Searching crystals of space group Amm2 for a target mean nearest-neighbour distance

We calculate the mean nearest-neighbour distance of 13 crystals of space group Amm2 one by one with PBE in CP2K until one reaches 2.2227 Å within 0.0300 Å.

The table below lists the known mean atomic mass of every candidate.

| candidate | mean atomic mass (u) |
|---|---|
| LaNbPb2O6 | 74.2 |
| HfTiSn2O6 | 56.0 |
| TaWMoAs3 | 114.3 |
| TaNbS5 | 62.0 |
| Hf2NiCu | 119.8 |
| Sn15C | 112.0 |
| ZrHfTiCN2 | 59.6 |
| Sc2ZrHf5N2 | 110.2 |
| AlInB2P4 | 35.9 |
| La2Ni4SiGe3 | 75.9 |
| Si3Ge2PbC2 | 57.6 |
| Ca2InAg | 75.7 |
| Sr2Zr2Bi3Cl3 | 109.1 |

The choice follows a trend from earlier results for crystals of space group Amm2: where the mean atomic mass is higher, the mean nearest-neighbour distance is mostly larger as well.

We calculate TaWMoAs3 first and obtain 2.5850 Å. Since the result is too high, the next candidate has a lower mean atomic mass. We choose La2Ni4SiGe3 (75.9 u) and obtain 2.5290 Å. We continue with HfTiSn2O6, whose mean atomic mass is lower at 56.0 u, because the last result is too high. This yields 1.9886 Å. A straight line through the last two results puts the target at a mean atomic mass of about 64.6 u. Of the remaining candidates, TaNbS5 comes closest, with 62.0 u, and gives 2.3933 Å. A straight line through the last two results crosses the target at a mean atomic mass near 59.5 u. We therefore calculate ZrHfTiCN2, whose mean atomic mass of 59.6 u is closest, and get 2.2248 Å. The result matches the target within the tolerance, which identifies this crystal as the one sought.